Locating a specified transverse speed of sound among crystals that contain magnesium

Among 11 crystals that contain magnesium, one with a transverse speed of sound of 4.347 km/s, within 0.080 km/s, is sought. Calculations use rigid-ion Morse in LAMMPS 22 Jul 2025, one candidate per run. The mean atomic mass of each candidate is already known and is listed below.

| candidate | structure | mean atomic mass (u) |
|---|---|---|
| SrMg3O4 | Pm-3m | 28.07 |
| Mg2Zn2SiGeO8 | Imm2 | 29.15 |
| Mg3ZnO4 | P3m1 | 25.29 |
| Mg2ZrTiO6 | R3 | 28.37 |
| Mg2ZnSiO5 | Cmme | 24.67 |
| MgZnO2 | P3m1 | 30.42 |
| MgZn6O7 | Imm2 | 37.76 |
| Mg2TiSnO6 | R3 | 31.12 |
| Mg4TiSnO8 | F-43m | 27.98 |
| MgTiO3 | R3c | 24.03 |
| Mg3SiO5 | P4/nmm | 20.11 |

Earlier results for crystals that contain magnesium show that a higher mean atomic mass mostly goes with a lower transverse speed of sound. This guides the choice among crystals that contain magnesium. The first candidate is Mg2TiSnO6, with a transverse speed of sound of 3.963 km/s. To raise the value, a crystal with a lower mean atomic mass is taken: Mg2Zn2SiGeO8, at 29.15 u. Its result is 4.327 km/s. This is the crystal sought, and the search ends.